Volume per atom of ZrHfTi2Si4 (Pmmm) as a function of pressure

The aim here is to find the pressure at which ZrHfTi2Si4 (Pmmm) has a volume per atom of 15.9 Å³, give or take 0.1 Å³. Each run uses r2SCAN in VASP. Runs can be done only at 0, 5, 10 and 20 GPa, and at no other settings.

The first run, at 0 GPa, gives 16.2 Å³. So far the result is too high, and pressure lowers the volume per atom. That points to 5 GPa, and the run there gives 15.5 Å³. The search ends without a match. The target of 15.9 Å³ falls between the results for the neighbouring settings 0 GPa and 5 GPa, and both miss the tolerance. 0 GPa comes closest with 16.2 Å³. Interpolating linearly puts the target at roughly 2.1 GPa.